This run series determines the share of Sn replaced by Al at which the Poisson's ratio of SrLiSn (P6_3/mmc) reaches 0.2656, within 0.0006. Each run is a SevenNet-l3i5 calculation in SevenNet. Runs are possible only at the following settings: 25, 50, 75 and 100 %.

The starting setting is 50 %. The calculated value there is 0.2701. The first value exceeds the target. To find the direction, a second run is made at 100 %. Its result is 0.2629.

A linear estimate from the last two runs puts the target near 81 %. The closest setting that can be used is 75 %. It gives 0.2655. The target of 0.2656 is reached within the tolerance. The search stops after three runs.